## Exercise: a search through crystals that contain lithium for a chosen density

Here we search for a density of 4.87 g/cm³, within 0.20 g/cm³, among 9 crystals that contain lithium. Candidates are calculated one at a time with PBEsol in SIESTA.

The following table gives the known mean atomic mass for each candidate.

| candidate | mean atomic mass (u) |
|---|---|
| LiTaO3 (R-3c) | 47.18 |
| Li4IN (R-3m) | 28.11 |
| LiLuF4 (P2/c) | 42.98 |
| LiLu2Pt (Heusler) | 137.99 |
| LiMg2Ag (Heusler) | 40.86 |
| LiYSi (P-62m) | 41.31 |
| SrLiN (P4_2/mmc) | 36.19 |
| Li3Pb (Fm-3m) | 57.00 |
| CaLiAs (P-6m2) | 40.65 |

Earlier results tell us something useful here: among crystals that contain lithium, the density is mostly higher when the mean atomic mass is higher. The choice of candidates follows this trend. First we calculate LiLuF4 and obtain 6.28 g/cm³. The result is above the target. We therefore pick a crystal with a lower mean atomic mass, Li4IN (28.11 u), and get 2.98 g/cm³. A linear estimate gives a mean atomic mass of about 36.63 u for the target. The nearest remaining candidate is SrLiN (36.19 u), which gives 3.37 g/cm³. We need a higher result, which points to a higher mean atomic mass. LiYSi, with 41.31 u, gives 3.51 g/cm³. The search ends here without a hit. The rule that guided it, combined with what we computed, points to a mean atomic mass somewhere from 41.31 u to 42.98 u. There is no untried candidate in that interval, so we stop. For the record, the closest result was the one for LiYSi, at 3.51 g/cm³.